Selecting from crystals of space group Cm by band gap

A band gap of 1.6 eV, within 0.1 eV, is sought among 10 crystals of space group Cm, calculating the candidates one by one with HSEsol in the unnamed plane-wave code. Structural relaxation had been carried out separately, with PBE.

The table gives the known mean atomic mass of each candidate.

```
candidate     mean atomic mass (u)
Y2TaNO8                         42
GaInO3                          47
ScGa3O6                         35
Sc2AlGa3N6                      34
GaIn3P4                         67
Ga2AsP                          61
YScGa2N4                        41
AlGaO3                          29
YAlGa2N4                        39
Sc2Al2GaInN6                    34
```

Among crystals of space group Cm, a higher mean atomic mass has mostly come with a smaller band gap in earlier results, which guides the selection.

The first candidate is YScGa2N4, with a band gap of 2.3 eV.

Too high. Moving to a higher mean atomic mass, the next candidate is GaInO3 (47 u), which gives 2.5 eV.

Against expectation from the mean atomic mass, the result for GaInO3 lies further from the target. Further candidates follow. Since the result lies above the target, the next candidate should have a higher mean atomic mass. The choice is Ga2AsP (61 u), giving 1.6 eV.

The crystal sought is thus found, its value meeting the target of 1.6 eV within the tolerance.